For PbO (Pbcm), I want the share of Pb replaced by Ba that puts the formation energy at −1.691 eV/atom, within 0.080 eV/atom. The runs use rev-vdW-DF2 in VASP. Only the settings 0, 25, 50, 75 and 100 % can be calculated here.

My first run is at 75 % and yields −2.434 eV/atom. The value is too low. With only one run the direction is unknown, so I try 50 % next, which gives −2.059 eV/atom.

A linear estimate gives about 25 %. The nearest setting to that is 25 %, where the result is −1.661 eV/atom. With this, the search is done. The result is within the tolerance, and it took three runs.

The following table gives every run from the steps above, listed in the order I ran them.

| share replaced (%) | formation energy (eV/atom) |
|---|---|
| 75 | −2.434 |
| 50 | −2.059 |
| 25 | −1.661 |